# Sifting through crystals that contain chlorine for a given minimum direct gap

There are 8 crystals that contain chlorine to choose from, and the target is a minimum direct gap of 3.95 eV, within 0.10 eV. Each candidate gets its own PBE calculation in FLEUR. Before these calculations, the crystal structures had been relaxed with PBEsol. For every candidate, the mean atomic mass is known in advance, as follows.

```
candidate             mean atomic mass (u)
Ag4Cl3F (P4/mmm)                        70
Li5BrCl4 (Immm)                         26
MgCl2 (P6_3/mmc)                        32
Cs2PtCl4 (P4/mmm)                       86
Sr2ClF3 (R3m)                           45
Ba3In2Cl2O5 (I4/mmm)                    66
NaAgCl2 (R-3m)                          50
Cs2TiCl6 (Fm-3m)                        58
```

For crystals that contain chlorine, earlier calculations suggest that the minimum direct gap is mostly smaller when the mean atomic mass is higher. The choice of candidates follows that trend.

To begin, NaAgCl2 is calculated. Its minimum direct gap is 2.65 eV.

Since the value is below the target, MgCl2 follows, its mean atomic mass of 32 u being lower. It returns 3.96 eV.

That matches the target of 3.95 eV, so this crystal is the one sought.